Goal: among 11 crystals that contain sodium, find one with a mean nearest-neighbour distance of 2.66 Å within 0.04 Å. The mean nearest-neighbour distance is computed with r2SCAN in GPAW 26.7.0 for one candidate after another. The mean atomic mass is already known for every candidate and is listed below.

```
candidate	structure	mean atomic mass (u)
KNaAl2Ge2	P4mm	44
NaHF2	R-3m	15
NaAgAs	P6_3/mmc	69
NaMnBi	P4/nmm	96
K2NaP	P6_3mc	33
Na6SbPTe8	Amm2	82
NaZnAs	P4/nmm	54
NaBe2Ge2	P4/nmm	37
NaLi3TiSe4	P-43m	45
NaGaTeSe	P4mm	75
NaSbF6	R-3	32
```

For crystals that contain sodium, earlier results link a higher mean atomic mass to a larger mean nearest-neighbour distance in most cases. That guided which candidate I took.

I began with NaBe2Ge2. Its mean nearest-neighbour distance comes out as 2.47 Å. That is too low, so the next candidate should have a higher mean atomic mass. I chose NaLi3TiSe4, whose mean atomic mass is 45 u. It gives 2.51 Å. From the last two runs, a straight line reaches the target at a mean atomic mass of about 75 u. I took NaGaTeSe (75 u), the nearest one left, and got 2.99 Å. A straight line through the last two results puts the target at a mean atomic mass of about 54 u. Of the remaining candidates, NaZnAs comes nearest (54 u), and it gives 2.73 Å. I stopped the search at this point. According to the results so far and the rule that guided the selection, a suitable crystal would need a mean atomic mass between 45 u and 54 u. No remaining candidate on my list meets that condition. The nearest I reached was 2.73 Å, for NaZnAs, over four runs in total.